We search 11 crystals of four elements for a formation energy of -0.304 eV/atom, within 0.070 eV/atom, running PBE in VASP 6.6.1 for one candidate at a time.

For each candidate, the mean atomic mass is known in advance:

| candidate | structure | mean atomic mass (u) |
|---|---|---|
| Cs2CrAgCl6 | P-3m1 | 64 |
| Mg2Zn3Se2S3 | R3m | 50 |
| SmCoCu4Sn | Pnma | 83 |
| ZrHfSnSe6 | P3m1 | 96 |
| Sc4Al2GaN7 | I4mm | 29 |
| Ba2MnSnO6 | P4/mmm | 54 |
| Nb8Cr2Si3Sn3 | Fmm2 | 80 |
| Li2P2Te3S3 | Cm | 55 |
| KNaNb2O6 | R3 | 34 |
| Li4TaSbO6 | C2 | 36 |
| TaNb2CN2 | Imm2 | 68 |

Earlier results for crystals of four elements point to a trend. A higher mean atomic mass mostly comes with a higher formation energy, so we pick candidates accordingly. For Mg2Zn3Se2S3, the first crystal calculated, the formation energy is -0.972 eV/atom. The result is below the target, which points to a crystal with a higher mean atomic mass. For TaNb2CN2, with a mean atomic mass of 68 u, the value obtained is -0.896 eV/atom. Because the result is too low, SmCoCu4Sn is calculated next. Its mean atomic mass of 83 u is higher, and it yields -0.193 eV/atom. The linear estimate from the last two results points to a mean atomic mass near 81 u. The nearest remaining crystal is Nb8Cr2Si3Sn3 (80 u), which gives -0.270 eV/atom. That matches the target within the tolerance. This crystal is the one we were looking for.